## Worked exercise: setting the minimum direct gap of V2ZnO6 (C2/m) through the biaxial strain in the (010) plane

Task: find the biaxial strain in the (010) plane that gave V2ZnO6 (C2/m) a minimum direct gap of 3.793 eV, to within 0.020 eV. The calculations were done with HSE06 in VASP. Before these calculations, the crystal structures had been relaxed with r2SCAN. The available settings were -3, -1.5, 0, +1.5 and +3 %, and no calculations were made between or beyond them.

A first run was made at +3 %. It gave 3.821 eV.

With the first run at the end of the available range and its result too high, every remaining candidate lay on one side. We took 0 % next and obtained 3.683 eV.

The results at 0 % and +3 % enclosed the target, so +1.5 % was chosen next. This gave 3.746 eV.

The search stopped at the neighbouring settings +1.5 % and +3 %. Their results enclosed the target of 3.793 eV, yet neither came within the tolerance. Of the two, +3 % came closer, giving 3.821 eV. Interpolating in a straight line gave an estimate of about +2.4 %.